# Search among crystals of four elements for a target band gap

This entry searches 11 crystals of four elements for one with a band gap of 1.10 eV, within 0.20 eV. Candidates are calculated one by one with RS-DDH in the unnamed plane-wave code. The crystal structures come from an earlier relaxation with r2SCAN.

For every candidate, the mean atomic mass is already known. It is listed below.

```
candidate         mean atomic mass (u)
HfZn2SiO6 (R3)                    43.3
GaAgSnS4 (I-4)                    60.6
TaNbGa2O8 (Cm)                    45.1
Y2InCu3O6 (C2/m)                  48.3
AlGa3As2P2 (R3m)                  56.0
Mg2GeSnO6 (C2/m)                  33.6
TaNbIn2O8 (P2)                    52.6
Sc2TiSnO7 (Cm)                    33.5
AlIn3As2P2 (R3m)                  72.9
Ba2CuO2F (R-3m)                   64.9
SrCaTi2O6 (R3)                    31.9
```

For crystals of four elements, earlier results indicate that the band gap is mostly smaller where the mean atomic mass is higher. The search uses this to decide which candidate to try.

Run 1 is TaNbGa2O8. Its band gap comes out as 5.97 eV.

Too high, so the search moves to a higher mean atomic mass. AlIn3As2P2 has 72.9 u and gives 1.07 eV.

This crystal meets the target. Done.